**Search among crystals that contain oxygen for a target refractive index at 589 nm with excitons**

From 13 crystals that contain oxygen, a crystal with a refractive index at 589 nm with excitons of 1.864, within 0.020, is to be found. Candidates are calculated singly with HSE06+BSE in VASP 6.6.1. Prior to these calculations, the structures had been relaxed with r2SCAN. Known values of the mean atomic mass for all candidates are as follows.

| candidate | mean atomic mass (u) |
|---|---|
| HfGeO4 (Pmn2_1) | 52.5 |
| ZrO2 (Pbcn) | 41.1 |
| ZrHf3O8 (I-42m) | 62.9 |
| BeO (rock salt) | 12.5 |
| SiO2 (I-42d) | 20.0 |
| CaSnO3 (R-3) | 41.4 |
| Ca3Ta2O8 (R-3m) | 46.9 |
| Al3GaO6 (R3) | 24.7 |
| ZnGeO3 (R3c) | 37.2 |
| YAuO2 (R-3m) | 79.5 |
| BeO (P4_2/mnm) | 12.5 |
| KAlC2O6 (R-3) | 18.6 |
| TiSi3O8 (Cmmm) | 21.7 |

Among crystals that contain oxygen, a higher mean atomic mass has mostly been found together with a higher refractive index at 589 nm with excitons in earlier calculations, and the search is guided accordingly.

CaSnO3 is calculated first, giving 2.016. Too high. A lower mean atomic mass is chosen next, that of Al3GaO6 (24.7 u), which yields 1.854. The crystal sought is thus identified after two runs.